## Search over pressure for a wanted lattice parameter b of TiNbV2O8 (P2/m)

At which pressure would the lattice parameter b of TiNbV2O8 (P2/m) come to 3.0486 Å, within 0.0009 Å? This was determined by SevenNet-l3i5 calculations in SevenNet. Runs were possible only at the following settings: 0, 2.5, 5 and 7.5 GPa.

The search began at 0 GPa, which gave 3.0510 Å. At this point the result was too high. It is known that pressure usually shortens the lattice parameters. The search therefore moved to 5 GPa, which gave 3.0417 Å.

The target lay between the results at 0 GPa and 5 GPa, so the next run was made at 2.5 GPa, between the two. It gave 3.0464 Å. No setting satisfied the tolerance. The results for the neighbouring settings 0 GPa and 2.5 GPa enclosed the target of 3.0486 Å, and the closer one was for 2.5 GPa, at 3.0464 Å. A straight line through both results crossed the target at about 1.3 GPa.